Using the chgnet package with CHGNet 0.3.0, we searched for the strain along [001] under uniaxial stress that brought the mean nearest-neighbour distance of TaVSe4 (Cmmm) to 2.5325 Å, within a tolerance of 0.0008 Å. Only the settings -1.5, -0.75, 0, +0.75 and +1.5 % were available for the calculations.

We started at 0 % and obtained 2.5453 Å.

The next step followed from the fact that stretching a crystal usually moves its atoms apart. Given that the value so far was too high, −0.75 % was evaluated and produced 2.5406 Å.

Drawing a straight line through the last two points gave an estimate of about −2.04 %. The nearest available setting was −1.5 %, which gave 2.5321 Å.

The result was accordingly accepted as matching the target of 2.5325 Å, and the search was stopped.